For WMoSe2S2 (P3m1), the pressure is varied until the band gap equals 0.63 eV within 0.01 eV. All runs use PBE in CP2K. Prior to these calculations, all structures had been relaxed with PBE+D3(BJ). Only the settings 0, 0.5, 1, 1.5 and 2 GPa can be used for runs.

At 0 GPa, the first result is 0.73 eV. An extreme setting was used first and produced a result above the target. Only one side of the range is left to search. 0.5 GPa gave 0.69 eV. The last change moved toward the target without reaching it. At 1.5 GPa, further along, 0.63 eV is obtained. The target is reached within the tolerance, and the search is stopped.